The question was which of 11 crystals of three elements would reach an elastic constant C11 of 348 GPa, to within 4 GPa. To answer it, the elastic constant C11 was calculated for one candidate after another with r2SCAN+D3(BJ), using VASP. The following table gives the volume per atom of the candidates, which had been calculated earlier.

| candidate | volume per atom (Å³) |
|---|---|
| ReTeS (P6_3mc) | 20.635 |
| HgCdSe2 (P-4m2) | 28.844 |
| BiSbSe3 (R3m) | 27.999 |
| Al2TeSe (P3m1) | 27.974 |
| Ga2TeSe (R3m) | 27.535 |
| GeSeS (P3m1) | 21.237 |
| MoTeS (P6_3mc) | 21.141 |
| SrTl2O2 (R-3m) | 20.668 |
| CaSnO3 (cubic perovskite) | 12.888 |
| MgGeAs2 (I-42d) | 24.257 |
| TaPtSe4 (P-3m1) | 22.253 |

The choice was guided by earlier results for crystals of three elements, in which a larger volume per atom was mostly found together with a lower elastic constant C11.

The first candidate was MgGeAs2, with a calculated elastic constant C11 of 96 GPa.

Because the result was too low, the search turned to a smaller volume per atom. CaSnO3, with a volume per atom of 12.888 Å³, gave 347 GPa.

This matched the target of 348 GPa, and the search was stopped.